Finding the share of Sn replaced by Ge that gives Si3Sn (Fmm2) a chosen lattice parameter b

The aim is to find the share of Sn replaced by Ge at which Si3Sn (Fmm2) has a lattice parameter b of 9.53 Å, within 0.01 Å. The runs use PET-MAD-S 1.6 in UPET. Runs can be made at 0, 33.3, 66.7 and 100 % only.

A first calculation at 100 % yields 9.46 Å. A result that is too low at an extreme setting leaves settings on one side only. The search therefore continued with 66.7 %. This run gave 9.54 Å. This is within the tolerance, and the search ended. Interpolation between the runs gives exactly 9.53 Å at about 70.9 %.